The aim is to find the share of B replaced by Si at which BN (sheet) has a maximum gap near the Fermi level of 1.9 eV to within 0.2 eV. Each run is an HSEsol calculation in VASP. The geometries come from a prior relaxation with r2SCAN. Runs are restricted to 0, 6.25, 11.11 and 25 %, with no intermediate settings possible.

The search begins at 11.11 %, with a result of 2.7 eV.
With the value too high and only one point so far, the next calculation is placed at 6.25 %, which yields 2.8 eV.
The step went the wrong way, so we try the other side, at 25 %, and obtain 2.0 eV.
The tolerance is met, and the search concludes.